This search looks for a minimum direct gap of 3.67 eV, within 0.09 eV, among 9 crystals of space group R3m that contain sulfur. Each candidate is calculated in turn with PBE0@PBE in GPAW 26.7.0. Before computing these properties, we relaxed each structure with PBEsol.

Each candidate is listed with its known mean atomic mass.

```
candidate	mean atomic mass (u)
Mg2TeS	52.1
CdZnS2	60.5
MgCdS2	50.2
Zn2TeS	72.6
ZnCdSeS	72.2
B2CS	16.4
MgZnS2	38.5
SnSeS	76.6
Zn2SeS	60.4
```

In earlier results for crystals of space group R3m that contain sulfur, a higher mean atomic mass usually accompanies a smaller minimum direct gap. Candidates are chosen with this in mind.

Our first candidate, Zn2TeS, yields 1.90 eV. The value lies below the target, so we move to a lower mean atomic mass. MgZnS2 has 38.5 u and gives 4.33 eV. A linear estimate from the last two results suggests a mean atomic mass near 47.8 u. The closest remaining candidate is MgCdS2, with 50.2 u. Its result is 3.62 eV. This lies within the tolerance, so this crystal is the one looked for.